# Finding the right biaxial strain in the (010) plane for a chosen density in Al3In2P4N (Cm)

The goal is a density of 3.847 g/cm³ for Al3In2P4N (Cm), give or take 0.010 g/cm³. The question is what biaxial strain in the (010) plane gets there. We use PBEsol calculations in VASP to find out. Runs were possible at a fixed set of settings only. These were -2, -1, 0, +1 and +2 %.

A first calculation at 0 % gives 3.755 g/cm³.

The current value is too low. Here the physics helps, since stretching a crystal usually lowers its density. The next setting is therefore −2 %. It gives 3.853 g/cm³. That is within the tolerance, and the search ends.